## Crystals of three elements screened by minimum direct gap

Task: among 11 crystals of three elements, find one with a minimum direct gap of 4.96 eV (tolerance 0.20 eV). Method: optB86b-vdW, in VASP 6.6.1, one candidate per run. Structural relaxation was done separately, with PBEsol.

The table gives the known mean atomic mass of each candidate.

| candidate | mean atomic mass (u) |
|---|---|
| LiCuS2 (Pnnm) | 33.65 |
| InAlSb2 (P-4m2) | 96.33 |
| CdSnP2 (I-42d) | 73.27 |
| ScAlO3 (R3c) | 23.99 |
| Ge2SiN4 (Cc) | 32.77 |
| HfSi3O8 (R3m) | 32.56 |
| YVO4 (I4_1/amd) | 33.97 |
| YGaN2 (R-3m) | 46.66 |
| BaTiO3 (cubic perovskite) | 46.64 |
| InBiO3 (C2/m) | 74.36 |
| TaSbO5 (I4mm) | 54.67 |

In earlier results for crystals of three elements, the minimum direct gap is mostly smaller where the mean atomic mass is higher. This is used to select among the candidates. The first candidate is LiCuS2. Its minimum direct gap: 0.84 eV. Too low, so a crystal with a lower mean atomic mass is next: ScAlO3, with mean atomic mass 23.99 u. It gives 4.87 eV. The result matches the target 4.96 eV, so this is the crystal looked for. The search stops after two runs.